Finding a crystal with the wanted maximum zone-centre phonon frequency without LO shift among crystals that contain antimony

The question is which of 12 crystals that contain antimony has a maximum zone-centre phonon frequency without LO shift of 698.38 cm⁻¹, within 20.00 cm⁻¹. I calculated candidates one at a time using PET-OMAD-S in UPET. The volume per atom of each candidate is already known from earlier calculations, and I list it in the table below.

| candidate | volume per atom (Å³) |
|---|---|
| AlIn4Sb2As3 (R3m) | 29.61 |
| Al6SbAs4P (R3) | 23.35 |
| AlSb3As3P (Pm) | 23.03 |
| AlGa3Sb2N2 (Pmm2) | 18.39 |
| Sb4C3 (R-3m) | 18.47 |
| GaB3Sb2N2 (P3m1) | 13.24 |
| ScSb (rock salt) | 24.42 |
| Mg4AlSb (R-3m) | 24.85 |
| MgPdSb (half-Heusler) | 20.51 |
| PbSb2Te4 (I-4m2) | 33.46 |
| LiAu2Sb2 (I4/mmm) | 24.37 |
| In4SbAs3 (I-42m) | 29.74 |

Earlier results for crystals that contain antimony show that those with a larger volume per atom mostly have a lower maximum zone-centre phonon frequency without LO shift. I used this to guide the choice. The first candidate is Sb4C3, and its maximum zone-centre phonon frequency without LO shift comes out as 557.70 cm⁻¹. Too low. I moved to GaB3Sb2N2, whose volume per atom is smaller at 13.24 Å³, and got 886.27 cm⁻¹. Linear estimate: volume per atom of about 16.23 Å³. Nearest candidate left: AlGa3Sb2N2 (18.39 Å³), result 698.30 cm⁻¹. That matches the target of 698.38 cm⁻¹ within the tolerance, so this crystal is the one, found after three runs.